Finding the pressure at which Al3Cu4Ru3 (Pm) reaches a set volume per atom

Target: a volume per atom of 12.358 Å³ for Al3Cu4Ru3 (Pm), with a tolerance of 0.030 Å³. The setting to vary is the pressure, and the calculations use LDA in SIESTA. Only the settings 0, 2.5, 5 and 10 GPa are available, so the search is limited to these values.

At 2.5 GPa, the first result is 12.263 Å³.

Our value is too low, and pressure lowers the volume per atom. The search therefore moves to 0 GPa, where we get 12.418 Å³. No setting meets the tolerance. The target 12.358 Å³ falls between 0 GPa and 2.5 GPa, two neighbouring settings, and the closer of the two is 0 GPa at 12.418 Å³. Interpolating linearly between them gives about 1.0 GPa.